Problem: for ZrVSe4 (Pc), which biaxial strain in the (001) plane brings the volume per atom to 20.934 Å³ within 0.020 Å³? Each trial is an LDA calculation in CP2K 2026.2. Runs are possible only at -0.8, 0, +0.8 and +1.6 %.

Run 1, at 0 %, gives 20.779 Å³. The value is too low. We know that stretching a crystal usually gives it more volume, so +1.6 % is the setting to try, and it yields 20.981 Å³. The results at 0 % and +1.6 % bracket the target. The next run is at +0.8 %, in between, and gives 20.922 Å³. The result meets the target 20.934 Å³ within the tolerance, so no further run is needed.